I wanted to find the strain along [001] under uniaxial stress at which PbSe (rock salt) has a minimum direct gap of 0.347 eV, give or take 0.005 eV, and used PBE in GPAW to get there. Runs are only possible at -3, -2, -1 and 0 %, so I'll stick to those.

At 0 % the first calculation gives 0.377 eV. With the first run placed at one end of the range of settings and its result too high, all remaining candidates lie on a single side. Among them, -2 % comes next, and it gives 0.313 eV.

A straight line through the last two runs reaches the target at about -0.9 %. The nearest setting I can use is -1 %, which gives 0.349 eV. Since this is within the tolerance, I ended the search here.

To sum up, here is each run in the sequence I carried them out:

| strain (%) | minimum direct gap (eV) |
|---|---|
| 0 | 0.377 |
| -2 | 0.313 |
| -1 | 0.349 |